Which of 11 crystals that contain nitrogen has a Young's modulus of 258.7 GPa, within 5.0 GPa? The Young's modulus is calculated for one candidate at a time with PET-OMAD-S+D3(BJ) in UPET.

The table below lists the formation energy of the candidates, as obtained in earlier calculations.

| candidate | formation energy (eV/atom) |
|---|---|
| YInB2N4 (R3m) | 0.16 |
| Y4ScInN6 (Cm) | −1.67 |
| Zr2SiN4 (I-42d) | −1.51 |
| Al2Ga3InN6 (Cm) | −0.83 |
| Al4B3As6N (R3m) | −0.09 |
| Si5PbN8 (Pm) | −0.82 |
| YSc2InN4 (C2/m) | −1.57 |
| Al2Ga4P3N3 (C222) | −0.54 |
| Y2Al2In3N7 (R3m) | −0.83 |
| Y2ScGaN4 (P2/m) | −1.54 |
| Y2ScGaN4 (R3m) | −1.56 |

Earlier results for crystals that contain nitrogen show that those with a higher formation energy mostly have a lower Young's modulus. This tendency guides the choice among the candidates.

A first calculation for Al2Ga3InN6 yields 230.7 GPa. Since the result is too low, the next candidate should have a lower formation energy. We choose Y2ScGaN4 (P2/m), with −1.54 eV/atom, and obtain 259.9 GPa. With this result, the crystal sought has been found, after two runs in total.